**Finding the biaxial strain in the (001) plane that gives Ag6AuPd (P4/mmm) the wanted volume per atom**

For Ag6AuPd (P4/mmm), I look for the biaxial strain in the (001) plane that brings the volume per atom to 16.325 Å³, with a tolerance of 0.010 Å³. Each run is a PBEsol calculation in GPAW. For this question, I am limited to -2.4, -1.6, -0.8 and 0 %.

My first run is at 0 %. The result is 16.399 Å³. My result is too high at this point. Since stretching a crystal usually gives it more volume, the next setting should be -1.6 %. It gives 16.257 Å³. If I draw a straight line through the last two results, it meets the target near -0.83 %. I run the closest available setting, -0.8 %, and obtain 16.331 Å³. This result lies within the tolerance of the target value, so no further run is needed.